In this exercise, the minimum direct gap of 12 crystals that contain cadmium is calculated one candidate at a time, using G0W0@PBE in ABINIT, until one comes within 0.1 eV of 2.9 eV. Structural relaxation was done beforehand, with PBE.

For every candidate, the mean atomic mass is already known and is given in the following table.

| candidate | structure | mean atomic mass (u) |
|---|---|---|
| BeCd2SeS2 | P3m1 | 62.8 |
| MgZnCdO3 | P3m1 | 41.7 |
| Cd2TeS | P-4m2 | 96.1 |
| CdPb2SeS2 | P3m1 | 111.7 |
| Mg2CdN2 | P-3m1 | 37.8 |
| KCdF3 | cubic perovskite | 41.7 |
| ZnCd2TeSe2 | P3m1 | 96.0 |
| MgZnCdS3 | P3m1 | 49.7 |
| MgCd2O3 | P-3m1 | 49.5 |
| Cd2HgSeS2 | P3m1 | 94.8 |
| ZnBeCdS3 | P3m1 | 47.2 |
| Cd3Te2Se | P3m1 | 111.9 |

For crystals that contain cadmium, previous calculations suggest that as the mean atomic mass rises, the minimum direct gap tends to fall. We choose the next candidate on that basis. The search begins with KCdF3, for which the result is 7.7 eV. The value lies above the target, and the next choice is therefore Cd3Te2Se, with a higher mean atomic mass of 111.9 u. Its result is 0.8 eV. A linear estimate from the last two results suggests a mean atomic mass of about 90.5 u. Among those left, Cd2HgSeS2 is nearest, with 94.8 u. Its result is 0.7 eV. Contrary to the rule of thumb, Cd2HgSeS2 takes us further from the target. Clearly the mean atomic mass does not decide everything, but we carry on. To bring the value up, we pick a crystal with a lower mean atomic mass: MgZnCdS3, at 49.7 u. This gives 2.7 eV. The last two results, joined by a straight line, point to a mean atomic mass near 45.2 u. We therefore try ZnBeCdS3 (47.2 u), the nearest remaining candidate, and obtain 2.8 eV. This is the crystal we were looking for, so the search stops here.